Question: at which pressure does the band gap of CdPbS2 (P3m1) reach 0.989 eV, within 0.006 eV? Calculations with LDA in GPAW are used to find out. Geometries come from an earlier relaxation with r2SCAN. The available settings are 0, 0.5, 1 and 2 GPa, and no others can be run.

At 0 GPa the result is 1.043 eV. First run used the outermost setting, and the value was too high. That leaves settings on one side only. Next: 1 GPa, which gives 0.988 eV. Result accepted: 1 GPa gives 0.988 eV, close enough to 0.989 eV, after two runs. Between the runs, the exact value of 0.989 eV would be hit at roughly 0.982 GPa.